### Au3Pd2Ir (C2/m): finding the biaxial strain in the (100) plane that gives the wanted density

Here we look for a biaxial strain in the (100) plane that brings the density of Au3Pd2Ir (C2/m) to 17.805 g/cm³. The tolerance is 0.010 g/cm³. The runs use PET-OMAD-S in UPET 0.3.1. The calculations can be done at -2.4, -1.6, -0.8 and 0 %. No other settings are available.

We start at 0 %. The result is 17.698 g/cm³.

With the value too low, we look to what we know: stretching a crystal usually lowers its density. This points to −0.8 %, which gives 17.801 g/cm³.

That falls within the tolerance. We are done after two runs.